The question is at which share of Sb replaced by Te the distance to the site's neighbours of GaSb (wurtzite) reaches 2.65 Å, to within 0.01 Å. Calculations with UPET at the PET-MAD-S 1.6+D3(BJ) level are used to answer it. Calculations are, however, available only at 0, 5.56, 12.5 and 25 %, so the answer must be drawn from these settings alone.

The first run, at 12.5 %, gives 2.76 Å.

The value exceeds the target. Since one run alone does not reveal the direction of change, a further calculation is performed at 0 %, yielding 2.64 Å.

With the target met to within the tolerance, nothing further is required.